Dependence of the mean nearest-neighbour distance of Ge3SnO8 (P2) on the share of Ge replaced by Hf

This section determines the share of Ge replaced by Hf that brings the mean nearest-neighbour distance of Ge3SnO8 (P2) to 1.9283 Å, to within 0.0070 Å, using SevenNet-l3i5 as implemented in SevenNet. Calculations are available only at the settings 0, 33.3, 66.7 and 100 %.

The first run, at 33.3 %, gives 1.9418 Å. This is too high. A single run does not show which way the setting should move, so a second run is made at 100 %. It gives 2.0501 Å. The change went the wrong way. A calculation on the other side, at 0 %, yields 1.9043 Å. Although the target of 1.9283 Å lies between the results for 0 % and 33.3 %, which are adjacent settings, neither result is within the tolerance. Of the two, 33.3 % comes closest, giving 1.9418 Å. Interpolating linearly between them, the target would be reached at about 21 %.